## Which of the crystals that contain lead had the wanted formation energy

Among 10 crystals that contain lead, one was sought with a formation energy of -2.277 eV/atom, within 0.090 eV/atom. The PBEsol calculations, run in Quantum ESPRESSO, took one candidate at a time.

Below are the candidates together with their volume per atom, as found in earlier calculations.

```
candidate   structure  volume per atom (Å³)
Ge2Pb           P-3m1                28.527
Hg3Pb2Se5       I-4m2                32.464
ZnPdPb2          Pmm2                22.541
Pb2SeSO6           Pm                15.024
Mo6PbS8           R-3                18.197
SnPb3Se4        Pm-3m                27.876
MgPbSe2          R-3m                24.305
BaW2PbO8          I-4                15.651
BaTi2PbO6        Amm2                12.690
Mg2PbTe2Se         Cm                33.351
```

The choice of candidates drew on a pattern seen earlier in crystals that contain lead: where the volume per atom was larger, the formation energy was mostly higher as well.

1. The search began with Hg3Pb2Se5, which gave -0.209 eV/atom.
2. That was too high, so the next candidate had a smaller volume per atom: BaW2PbO8, with 15.651 Å³. It gave -2.300 eV/atom.

The match was close enough to -2.277 eV/atom, and the search among the crystals ended with this one.